Calculations with PET-MAD-S 1.6 in UPET 0.3.1 are used to find a pressure for La2YScO6 (Amm2). At that setting, the mean nearest-neighbour distance should equal 2.1540 Å within 0.0020 Å. The choice of setting is limited. A run can be made at 0, 5, 10 and 15 GPa only.

The search starts at 0 GPa, which gives 2.2044 Å. The current value is too high. We recall that pressure usually brings the atoms closer together. This points to 10 GPa as the next setting, and the calculation gives 2.1718 Å. A linear estimate from the last two results points to about 15.5 GPa. We take the closest setting, 15 GPa, and obtain 2.1550 Å. This lies within the tolerance of the target, so the search ends.

All runs are collected in the following table. They appear in the order of calculation.

```
pressure (GPa)	mean nearest-neighbour distance (Å)
0	2.2044
10	2.1718
15	2.1550
```